For Sc2AlInN4 (P2/m), we vary the share of In replaced by Ga until the density matches 5.41 g/cm³ to within 0.02 g/cm³, calculated with r2SCAN in VASP. No setting other than 0, 33.3, 66.7 and 100 % can be sampled.

Starting from 100 %, the calculation gives 4.96 g/cm³.

The opening run at the edge of the range produced a value that is too low. With one side excluded, the search continues at 66.7 %, which yields 5.12 g/cm³.

The last two results, joined by a straight line, meet the target at roughly 6 %. At 0 %, the nearest setting, the calculation yields 5.42 g/cm³.

This value falls inside the tolerance, which concludes the search.